We want the extinction coefficient at 193 nm of Ge (P4_32_12) at 2.469, within 0.005, and need the biaxial strain in the (100) plane that gets us there. Method: r2SCAN, program: VASP 6.6.1. The available settings are limited to -1.5, 0, +1.5 and +3 %, and the answer must be sought among these.

The first run, at 0 %, gives 2.490.
Too high so far. To see which direction helps, a second run at -1.5 %: 2.544.
That went the wrong direction. Next is +1.5 % on the other side, which gives 2.471.
That is within the tolerance, so the search stops here after three runs.